Tuning the volume per atom of Cd3SeS2 (Cm) through the share of S replaced by Te

The aim is to find the share of S replaced by Te at which Cd3SeS2 (Cm) has a volume per atom of 30.605 Å³, to within 0.300 Å³. The runs use r2SCAN in the unnamed code. The choice is limited to 0, 25, 50, 75 and 100 %. Settings in between can't be run.

The first run, at 25 %, gives 28.028 Å³.

That falls short of the target. A second run at 75 % should show the direction, and it gives 31.264 Å³.

Now the target is bracketed by 25 % and 75 %. A run at 50 % gives 29.600 Å³.

No setting meets the target. 50 % and 75 % are neighbours, and 30.605 Å³ lies between their results, but neither is within the tolerance. The closest is 75 %, at 31.264 Å³. A straight line between the two reaches 30.605 Å³ at about 65 %.